Search over pressure for a target minimum direct gap in ScAlO3 (R32)

At which pressure does the minimum direct gap of ScAlO3 (R32) come to 4.629 eV, within 0.004 eV? Calculations with PBE in FLEUR MaX-R8.1 are used to answer this. Structures used here come from an earlier relaxation with PBEsol. The available settings were limited to 0, 2, 4 and 8 GPa.

A first run is made at 0 GPa and gives 4.544 eV. With the first setting already at the limit of the range and its result too low, every remaining candidate lies on one side. Next in line is 4 GPa, with a result of 4.589 eV. The last two runs, joined by a straight line, point to about 7.6 GPa. The run is made at 8 GPa, the nearest available setting, with a result of 4.627 eV. This is within the tolerance, and the search ends after three runs.